The aim is to find the strain along [100] under uniaxial stress that brings the uniaxial stress of In2Cu3Ag3 (Pmm2) to -0.66 GPa, within 0.10 GPa. We answer this with PBEsol in VASP. The available settings are limited to -2, -1, +1 and +2 %.

We start at -2 % and obtain -1.37 GPa.

So far the result is too low. From physics, more stretching needs more tensile stress. This points to +1 %, and the run gives 0.19 GPa.

The last two runs define a straight line that meets the target at about -0.6 %. We therefore calculate at -1 %, the nearest option, which gives -0.73 GPa.

This lies within the tolerance of the target, and the search ends here.